We look for a crystal among 10 crystals that contain arsenic with a longitudinal speed of sound of 5.65 km/s. A result within 0.10 km/s counts. Each candidate is calculated on its own with PBEsol in Quantum ESPRESSO. For each candidate, the mean atomic mass is known in advance. The values are listed here.

\begin{tabular}{lrr}
\hline
candidate & structure & mean atomic mass (u) \\
\hline
Al5As3P2 & I-4m2 & 42.16 \\
Ca3AsI3 & Pm-3m & 82.27 \\
B6SbAsP4 & C222 & 32.12 \\
TaAs2 & I4/mmm & 110.26 \\
Al4AsP3 & Amm2 & 34.47 \\
AlGaSbAs & P3m1 & 73.35 \\
SrMg2AsP & P3m1 & 48.43 \\
Ga4SbAs2P & R3m & 72.68 \\
AlGa2InAsP3 & Pm & 56.14 \\
GaTlAsP & R3m & 95.00 \\
\hline
\end{tabular}

Earlier results for crystals that contain arsenic show a trend. Those with a higher mean atomic mass mostly have a lower longitudinal speed of sound. I used this to choose the next candidate.

We start with Ca3AsI3. The result is 3.84 km/s. That value is too low. We move to a lower mean atomic mass and take AlGa2InAsP3, whose mean atomic mass is 56.14 u. The result is 5.60 km/s. It meets the target within the tolerance. The search needed two runs to find this crystal.